Screening aluminium vacancies by defect formation energy

We look for a crystal with a defect formation energy of 2.292 eV, within 0.200 eV. There are 12 aluminium vacancies to choose from. Each candidate is calculated on its own, with MACE-MPA-0 in MACE 0.3.16. Earlier calculations provide one more number per candidate, the maximum shift of a host atom. See the table.

| candidate | crystal structure | defect | max. shift of a host atom (Å) |
|---|---|---|---|
| AlIn2Cu3O6 | P-3m1 | Al vacancy, cell of 47 atoms | 0.28 |
| Al4NiPt3 | R3 | Al vacancy (next to 6 Al, 2 Ni and 5 Pt), −0.5% biaxial strain in the (0001) plane, cell of 31 atoms | 0.09 |
| Al4GeO8 | C2/m | Al vacancy (4-fold site), cell of 25 atoms | 0.27 |
| Ti3Al5 | Pmmm | Al vacancy (site 3 of 4), cell of 31 atoms | 0.07 |
| AlGaPN | R3m | Al vacancy, cell of 27 atoms | 0.71 |
| Al4InSb5 | R3m | Al vacancy (site 1 of 4), cell of 29 atoms | 0.26 |
| Al2InSb3 | P3m1 | Al vacancy (site 2 of 2), cell of 23 atoms | 0.23 |
| Hf6Al2CN | C2/m | Al vacancy, cell of 29 atoms | 0.08 |
| Al3SbAs2 | P3m1 | Al vacancy (next to 4 As), cell of 23 atoms | 0.18 |
| Al2In2AsP3 | Amm2 | Al vacancy (next to 2 As and 2 P), cell of 31 atoms | 0.35 |
| Al7Co | P-6m2 | Al vacancy (site 1 of 4), cell of 31 atoms | 0.13 |
| La2AlCo2As | P4mm | Al vacancy, cell of 23 atoms | 0.16 |

Which candidate comes next? For aluminium vacancies, earlier results help. A larger maximum shift of a host atom there mostly means a higher defect formation energy.

1. The first candidate is the Al vacancy in Ti3Al5. The calculation gives 1.637 eV.
2. This falls short. We try the Al vacancy in Al4NiPt3, with a larger maximum shift of a host atom of 0.09 Å. It gives 2.279 eV.

This matches the target of 2.292 eV. The search ends here.